The task is to find which of 10 crystals of four elements has an effective hole mass of 0.93 mₑ, within 0.05 mₑ. The effective hole mass is calculated with LDA in SIESTA, one candidate at a time.

For each candidate, the minimum direct gap is already known from previous calculations, and the table below gathers them.

```
candidate          minimum direct gap (eV)
Ga2B2PN3 (Pmm2)                        1.4
Cs3TaNb2O9 (P4mm)                      2.5
Ga2In3AsP4 (R3m)                       0.5
Mg2Zn5CdO8 (Cm)                        1.0
Ga2BAs2P (Imm2)                        0.6
Li2Be2GeS (P4mm)                       0.9
Zn4TeSe2S (P3m1)                       0.4
ScSnSe2I (I-4m2)                       0.5
B3AsPN (P3m1)                          0.4
BaW2PbO8 (I-4)                         3.7
```

Within crystals of four elements, earlier results show a larger minimum direct gap mostly paired with a larger effective hole mass, and this is what guides the choice here.

The search starts with Cs3TaNb2O9. Its effective hole mass is 1.55 mₑ.

Too high. Following the rule of thumb, we choose Ga2B2PN3, whose minimum direct gap of 1.4 eV is smaller, and find 0.96 mₑ.

This crystal is therefore the one we were looking for.